Candidates from a set of 12 crystals that contain thallium are calculated in turn, with r2SCAN in VASP 6.6.1, until one has a maximum zone-centre phonon frequency without LO shift within 20.0 cm⁻¹ of 80.6 cm⁻¹. Earlier calculations provide the following mean nearest-neighbour distance for the candidates.

```
candidate                  mean nearest-neighbour distance (Å)
TlI (CsCl type)                                         3.6755
TlBiSe2 (I4/mcm)                                        3.0132
TlSiP (R3m)                                             2.4408
SrTl (CsCl type)                                        3.5258
TlBiS2 (R-3m)                                           2.9371
TlBiTe2 (R-3m)                                          3.2344
TlAsS2 (R-3m)                                           2.7394
CaTlF3 (cubic perovskite)                               2.4102
TlAgS (Pnma)                                            2.7220
TlAgTe (Pnma)                                           2.9975
InTlSe2 (I4/mcm)                                        2.8308
TlF (rock salt)                                         2.7798
```

In earlier results for crystals that contain thallium, the mean nearest-neighbour distance and the maximum zone-centre phonon frequency without LO shift mostly move in opposite directions: a larger mean nearest-neighbour distance comes with a lower maximum zone-centre phonon frequency without LO shift. The search uses this. The calculation for InTlSe2, the first candidate, yields 232.2 cm⁻¹. The value lies above the target. Next comes TlBiSe2, which has a larger mean nearest-neighbour distance, namely 3.0132 Å, and gives 161.5 cm⁻¹. By a linear estimate from the last two results, the target corresponds to a mean nearest-neighbour distance near 3.2219 Å. TlBiTe2, with 3.2344 Å, is the closest remaining candidate and gives 110.7 cm⁻¹. This is too high, so a crystal with a larger mean nearest-neighbour distance is next: SrTl, with 3.5258 Å. It gives 90.7 cm⁻¹. This crystal fulfils the condition. The search ends after four runs.